Biaxial strain in the (001) plane required for a given mean nearest-neighbour distance of CdCu2SnS4 (I-42m)

This section determines the biaxial strain in the (001) plane for which the mean nearest-neighbour distance of CdCu2SnS4 (I-42m) is 2.370 Å within 0.002 Å. All runs use PBE+D3 in CP2K. Runs are available at -2.4, -1.2, 0, +1.2 and +2.4 % and at no intermediate or further settings.

A first run at 0 % results in 2.357 Å. It is known that stretching a crystal usually moves its atoms apart. With the current value too low, this points to +2.4 % as the next setting. The run gave 2.373 Å. The target falls between the values at 0 % and +2.4 %. The intermediate setting +1.2 % gives 2.365 Å. The search ends without a setting that fits. Between +1.2 % and +2.4 %, two neighbouring settings, the result passes 2.370 Å, yet neither is close enough. The best is +2.4 % at 2.373 Å. Interpolating linearly gives about +1.9 % for the target.